**Finding the pressure that gives Sr2HfTiO6 (P4/mmm) a specified minimum direct gap**

This problem asks for the pressure that brings the minimum direct gap of Sr2HfTiO6 (P4/mmm) to 3.18 eV, within 0.01 eV. Each run is an r2SCAN calculation in VASP 6.6.1. The crystal structures had been relaxed with PBEsol before these calculations. Runs are possible at 0, 3, 6 and 12 GPa, and at no intermediate or other setting.

The first run, at 0 GPa, gives 3.00 eV. The first run, at the extreme setting, gave a value that was too low, which leaves only one direction open. The run at 3 GPa comes next and yields 3.05 eV. Drawing a straight line through the last two points puts the target near 10.8 GPa. The next run is therefore made at 12 GPa, the nearest available setting, and gives 3.18 eV. The result agrees with the target of 3.18 eV within the tolerance, so the search is complete after three runs.